## Search among crystals that contain aluminium for a given shear modulus

Search among 8 crystals that contain aluminium for a shear modulus of 92.4 GPa, tolerance 2.0 GPa. Each candidate run separately with PET-MAD-S 1.6 in UPET. Formation energy of the candidates, from earlier calculations:

\begin{tabular}{lrr}
\hline
candidate & structure & formation energy (eV/atom) \\
\hline
AlP & NiAs type & -0.44 \\
TiAlIrW & F-43m & -0.36 \\
AlGaIn2P4 & Cm & -0.48 \\
Al5In2Sb4AsP2 & Cm & -0.35 \\
Al5BP2N4 & P3m1 & -1.07 \\
Li2AlIn & Heusler & -0.20 \\
Al4SbAsP2 & Cm & -0.53 \\
Al2PN & Cm & -0.98 \\
\hline
\end{tabular}

Earlier results on crystals that contain aluminium: as the formation energy rises, the shear modulus mostly falls. A higher formation energy usually means a lower shear modulus. This guides which candidate to try.

AlGaIn2P4 first. Result: 38.7 GPa.

Too low a result points to a lower formation energy, and Al2PN, at −0.98 eV/atom, is calculated next, yielding 73.8 GPa.

Under target, so lower formation energy next. Candidate Al5BP2N4, formation energy −1.07 eV/atom. Result: 93.7 GPa.

The crystal we looked for is found. The search ends.